The question was at which biaxial strain in the (0001) plane the density of ScAlO3 (R32) reaches 3.905 g/cm³, within 0.010 g/cm³. It was answered by calculations with PBE in VASP. The answer has to be looked for among -2, -1, 0, +1 and +2 %, since runs are possible at these settings only.

First, a run at 0 % was made, giving 3.852 g/cm³. So far the value is too low. The next setting, -1 %, was picked on the side indicated by the fact that stretching a crystal usually lowers its density, and it gave 3.901 g/cm³. The tolerance is met by this value, so the search was concluded.